The aim is to find the biaxial strain in the (0001) plane at which the minimum direct gap of ScInO3 (R32) equals 2.86 eV to within 0.03 eV. Calculations were performed with revPBE in SIESTA 5.4.2. The calculations used crystal structures that had been relaxed with r2SCAN. Within this data set, the setting takes the values -1, 0, +1 and +2 % only.

At 0 %, the first calculation yields 3.25 eV.

Too high. With only one run, the direction is unknown, so +2 % was tried next. The result is 2.86 eV.

This is within the tolerance, and the search ends after two runs.